# Finding a crystal with a target electronic permittivity among crystals that contain aluminium

To find which of 11 crystals that contain aluminium has an electronic permittivity of 6.11, within 0.08, we run PBEsol calculations in VASP on one candidate at a time. Earlier calculations give the band gap of each candidate:

```
candidate,structure,band gap (eV)
NbAlO4,P-4m2,2.2
Y2ScAlO6,R-3,4.4
YAlO3,R-3,4.7
Al2Ga3InN6,P31m,2.1
La2YAlO6,P3m1,2.7
CsAlMo2O8,P-3m1,3.9
ScAlSb2O6,R3m,3.1
Al3InN4,Pm-3m,1.9
AlBN2,C2,2.6
Sc2AlInN4,P3m1,1.7
LaAl2InO6,R32,1.9
```

Among crystals that contain aluminium, a larger band gap mostly goes with a lower electronic permittivity, according to earlier results. This helps us choose.

1. Starting with CsAlMo2O8, we get an electronic permittivity of 2.97.
2. Too low. We pick a crystal with a smaller band gap, Sc2AlInN4 (1.7 eV), and get 6.45.
3. That is too high, so the next crystal should have a larger band gap: NbAlO4, with 2.2 eV. It gives 6.13.

So this is the crystal we wanted, found after three runs.